This section follows a search for the strain along [0001] under uniaxial stress at which the density of TiTa3Co8 (P3m1) equals 12.09 g/cm³ within 0.01 g/cm³, using PBEsol in SIESTA 5.4.2. Runs exist for -1.5, -0.75, 0, +0.75 and +1.5 % and for no other settings, so the question has to be answered on this grid.

A first calculation at −1.5 % yields 12.26 g/cm³. Our current result is too high. We know from physics that stretching a crystal usually lowers its density. This points to 0 % as the next setting, and the calculation gives 12.18 g/cm³. A linear estimate based on the last two runs places the target at roughly +1.69 %. At +1.5 %, the closest setting we can use, the result is 12.09 g/cm³. With this value inside the tolerance, the search is complete after three runs.